This part of the work searches over pressure for LaInPdO4 (I4mm) until its volume per atom matches 12.999 Å³ to within 0.060 Å³, using MACE-MPA-0 calculations in MACE 0.3.16. We can carry out the calculations at 0, 4, 8 and 16 GPa, and at no other settings.

We started at 0 GPa and got 13.739 Å³. So far the result is too high. Since pressure lowers the volume per atom, we moved to 4 GPa next, and that gave 13.347 Å³. Following a straight line through the last two runs, the target should be near 7.6 GPa. At 8 GPa, the nearest setting available, we get 13.021 Å³. This meets the target of 12.999 Å³ within the tolerance, and the search is finished.